Calculations with PET-OMat-S in UPET are carried out at several values of the biaxial strain in the (100) plane until the volume per atom of NbAs (I4_1md) lies within 0.06 Å³ of 18.37 Å³. Only the settings -3, -1.5, 0, +1.5 and +3 % may be used for the runs.

The first calculation, at 0 %, yields 17.87 Å³. The search has so far produced a value that is too low. Because stretching a crystal usually gives it more volume, it proceeds to +3 %, where the result is 18.41 Å³. This falls within the tolerance of the target, so the search ends. Exactly 18.37 Å³ would correspond, on interpolation between the runs, to about +2.78 %.